We look for the share of In replaced by B at which the heat capacity at 300 K of InAs (zinc blende) reaches 20.2 J/(K·mol of atoms), within 0.3 J/(K·mol of atoms), and answer this with PBEsol calculations in Quantum ESPRESSO. We restrict the search to 0, 25, 50, 75 and 100 %, since the setup allows runs at these settings only.

We begin with a run at 100 %, which gives 17.2 J/(K·mol of atoms). Because the first run starts at the end of the available range and falls short of the target, the search continues only on the remaining side. Setting 50 % follows and yields 21.9 J/(K·mol of atoms). A straight line through the last two runs reaches the target at about 68 %. The nearest available setting is 75 %, and it gives 20.3 J/(K·mol of atoms). This falls within the tolerance, which completes the search in three runs.